Finding a crystal with the required effective hole mass among crystals of space group Pm

We seek, among 10 crystals of space group Pm, one with an effective hole mass of 0.37 mₑ (tolerance 0.05 mₑ). Candidates are calculated one by one with WC in GPAW. The geometries used here come from relaxations with PBEsol. The candidates and their band gaps, as found in earlier calculations, are given in the table.

```
candidate	band gap (eV)
Zn6Te3Se2S	0.9
Al2B2PN3	1.2
Zn3CdSeS3	1.5
ScZnAlSnN4	0.8
Pb2SeSO6	2.8
MgZn2CdO4	0.8
Al4SbAs2P	0.9
Si4GeSnN8	2.8
Si2GeSnO8	2.3
ZrGeSn2O8	1.4
```

We are guided by earlier results for crystals of space group Pm: where the band gap is larger, the effective hole mass is mostly larger as well.

We begin with Pb2SeSO6, which gives 1.72 mₑ. Above target, so the next candidate has a smaller band gap. This is Zn6Te3Se2S, at 0.9 eV, giving 0.21 mₑ. The linear estimate for the band gap is about 1.1 eV. The nearest candidate left is Al2B2PN3 (1.2 eV), giving 0.39 mₑ. This crystal therefore meets the requirement, which ends the search.